Screening crystals of space group I4/mmm for a target shear modulus

We search 13 crystals of space group I4/mmm for a shear modulus of 141.31 GPa. The tolerance is 5.00 GPa. Candidates are calculated one after the other with PET-OMAD-S in UPET.

Earlier calculations give the volume per atom of each candidate:

| candidate | volume per atom (Å³) |
|---|---|
| Ca4Bi2O | 25.709 |
| Rb2Mg5Sn3 | 29.561 |
| K2HgO2 | 20.966 |
| Cs2HgO2 | 27.422 |
| Hg5Te4Se | 26.301 |
| RbN2 | 21.747 |
| Rb2HgO2 | 23.944 |
| Sc2Al5Rh | 16.281 |
| Sn4Pb4TeSe3S4 | 26.739 |
| Na2HgO2 | 15.442 |
| HfNi2Si2 | 13.257 |
| Ta4VC5 | 10.596 |
| Zr2TiN3 | 11.056 |

In earlier results for crystals of space group I4/mmm, a lower shear modulus mostly comes with a larger volume per atom. Candidates are chosen with this in mind. The search begins with Sc2Al5Rh, which gives 70.07 GPa. Below the target, the search moves to a smaller volume per atom and takes Ta4VC5 (10.596 Å³). This gives 165.18 GPa. The last two results suggest, by a linear estimate, a volume per atom of about 12.023 Å³. Zr2TiN3 is closest among those left, at 11.056 Å³. It yields 137.97 GPa. The result is close enough to 141.31 GPa, so this is the crystal looked for.